### Finding the strain along [0001] under uniaxial stress that gives BP (wurtzite) a target minimum optical phonon frequency

The question here is at which strain along [0001] under uniaxial stress the minimum optical phonon frequency of BP (wurtzite) reaches 201.12 cm⁻¹, within 0.70 cm⁻¹, and we answer it with PBEsol calculations in Quantum ESPRESSO 7.5. Runs are only possible at the following settings: -3.6, -2.4, -1.2 and 0 %.

Starting from 0 %, the result is 209.73 cm⁻¹. Since the extreme setting we began with gave a value that was too high, the search could only proceed in one direction. Running -1.2 % next gave 205.71 cm⁻¹. Drawing a straight line through the last two results puts the target near -2.6 %, so we run at -2.4 %, the closest setting available, and get 200.87 cm⁻¹. This meets the tolerance, and the search is finished.